# Zr2SiGeO8 (Pmm2): finding the pressure that gives a chosen volume per atom

The task is to find the pressure that gives Zr2SiGeO8 (Pmm2) a volume per atom of 10.554 Å³, to within 0.010 Å³. The volume per atom is calculated with PBE+D3(BJ) in VASP. Calculations can be run only at the settings 0, 0.5, 1 and 2 GPa.

At 0 GPa, the calculation yields 10.622 Å³. At this stage the value is too high. Because pressure lowers the volume per atom, the search moves to 1 GPa. The result is 10.486 Å³. The last two runs define a straight line. It meets the target at roughly 0.50 GPa, so the next run is at 0.5 GPa. The value is 10.553 Å³. This meets the target of 10.554 Å³. The setting is 0.5 GPa, with a value of 10.553 Å³, found after three runs.